# Search among films with (110) faces that contain bismuth for a target electron affinity

To identify a crystal with an electron affinity of 4.0 eV (tolerance 0.1 eV) among 9 films with (110) faces that contain bismuth, candidates were calculated sequentially with PBEsol in GPAW 26.7.0.

Values of mean nearest-neighbour distance for each candidate, from earlier calculations, are listed below.

\begin{tabular}{lrrr}
\hline
candidate & crystal structure & film & mean nearest-neighbour distance (Å) \\
\hline
InBi(110) & zinc blende & 4.7 Å & 2.872 \\
GaBi(110) & zinc blende & 8.9 Å & 2.730 \\
Na3Bi(110) & Fm-3m & 5.4 Å & 3.136 \\
Ga2BiSb(110) & – & 9 Å, Sb at the surface & 2.682 \\
CsNa2Bi(110) & Heusler & 11.5 Å & 3.323 \\
KBiS2(110) & P4/mmm & 17.8 Å & 2.738 \\
TaBiO4(110) & I4\_1/amd & 10.5 Å & 1.922 \\
Ca2AuBi(110) & Heusler & 5.3 Å & 3.028 \\
NbBiTe4(110) & Imma & 5.7 Å & 2.701 \\
\hline
\end{tabular}

For films with (110) faces that contain bismuth, earlier results indicate that a larger mean nearest-neighbour distance mostly goes with a smaller electron affinity. The next candidate is chosen on this basis.

1. Starting with InBi(110), the result is 3.7 eV.
2. Below target. Next is GaBi(110), with a smaller mean nearest-neighbour distance (2.730 Å). Result: 4.0 eV.

This is the required crystal. The search is complete after two runs.